Which of these 14 crystals that contain tellurium reaches a band gap of 3.025 eV (within 0.090 eV)? We check one candidate after another with PBEsol0 calculations in PySCF 2.15.1. The structures used here come from an earlier relaxation with PBEsol.

Known mean atomic mass of the candidates:

| candidate | structure | mean atomic mass (u) |
|---|---|---|
| Cd4Te3Se | P-4m2 | 113.93 |
| Cd4TeS3 | P3m1 | 84.18 |
| KLiTe | P6_3/mmc | 57.88 |
| KAlTe2 | I4/mcm | 80.32 |
| Al2CdTe4 | I-4 | 96.68 |
| CdTe | zinc blende | 120.00 |
| ZnTe | wurtzite | 96.49 |
| In2Te5 | I4/m | 123.95 |
| Sn2PbTe2Se | P3m1 | 129.80 |
| HgPbTeS | R3m | 141.86 |
| Zn4TeSe2S | P-42m | 72.39 |
| Pb4TeSe3 | C2/m | 149.16 |
| ZnTe | zinc blende | 96.49 |
| KCuTe | P6_3/mmc | 76.75 |

To choose among the candidates, we lean on earlier results for crystals that contain tellurium. In those, a higher mean atomic mass mostly came with a smaller band gap. Starting with Pb4TeSe3, we get 1.296 eV. That is too low. The next candidate, ZnTe (wurtzite), has a lower mean atomic mass (96.49 u) and gives 2.593 eV. Drawing a straight line through the last two points, the target should be near a mean atomic mass of 78.95 u. We take KAlTe2 (80.32 u), the nearest one left, and get 2.960 eV. This is close enough to the target of 3.025 eV, so the search ends with this crystal after three runs.